**Finding the biaxial strain in the (0001) plane that gives Zr2Ti4NbN7 (R-3m) the mean nearest-neighbour distance we want**

We want to find the biaxial strain in the (0001) plane at which Zr2Ti4NbN7 (R-3m) has a mean nearest-neighbour distance of 2.161 Å, give or take 0.001 Å. To get there, we run PET-OMAD-S in UPET. The runs are limited to 0, +0.5, +1 and +1.5 %, with nothing in between.

We start at +0.5 % and get 2.157 Å. The value so far is too low, and we know that stretching a crystal usually moves its atoms apart. That points us to +1.5 %, which gives 2.165 Å. From a straight line through the last two runs, the target should be around +1.00 %. We run at +1 %, the nearest available setting, and get 2.161 Å. That's within the tolerance of the target, so we can stop here.